The question is which of 11 crystals that contain silicon reaches an effective hole mass of 0.443 mₑ, with a tolerance of 0.060 mₑ. PBEsol calculations in GPAW test one candidate at a time.

Each candidate's band gap is known from earlier calculations and appears in the following table.

```
candidate              band gap (eV)
ZrSi5Ge2C4 (R3)                0.547
Hf3Si2GeSn2O16 (Pmm2)          2.194
HfSi2GeO8 (Pmmm)               1.581
Be2SiGeP4 (I-4)                0.702
SiSn3C4 (P-43m)                1.623
HfSi2SnO8 (Pmmm)               1.938
SiGe (P-3m1)                   0.375
Zn2Cu4SiGeS8 (C2)              0.896
YTaSiGeO8 (I-4)                3.432
ZnHgSiS4 (I-4)                 1.638
Si2Ge3SnN8 (Imm2)              2.170
```

Within crystals that contain silicon, band gap and effective hole mass mostly rise together in earlier results, with a larger band gap giving a larger effective hole mass. This guides which candidate comes next. First up is Si2Ge3SnN8, with a result of 0.911 mₑ. That is too high, so a crystal with a smaller band gap comes next: HfSi2GeO8, with 1.581 eV. It gives 1.719 mₑ. The result for HfSi2GeO8 moved away from the target, against the rule of thumb, so band gap is not all that counts. The search goes on. Since the value is too high, SiGe follows, with its smaller band gap of 0.375 eV. The result is 0.175 mₑ. A straight line through the last two results puts the target at a band gap of about 0.584 eV. Of those left, ZrSi5Ge2C4 comes nearest (0.547 eV), and it gives 0.446 mₑ. This crystal meets the target within the tolerance, which ends the search.